Setting the mean nearest-neighbour distance of Zr2TeS3 (P3m1) through the biaxial strain in the (0001) plane

Which biaxial strain in the (0001) plane brings the mean nearest-neighbour distance of Zr2TeS3 (P3m1) to 2.6150 Å within 0.0020 Å? PBE+D3(BJ) runs in the unnamed code decide it. Choice of setting is restricted to -3, -1.5, 0, +1.5 and +3 %.

Run 1, at −3 %, gives 2.6052 Å.

Because stretching a crystal usually moves its atoms apart and the current value is too low, 0 % is tried next. It gives 2.6255 Å.

A straight line through the last two runs reaches the target near −1.6 %. The nearest available setting is −1.5 %, which gives 2.6148 Å.

This lies within tolerance. No further runs are needed.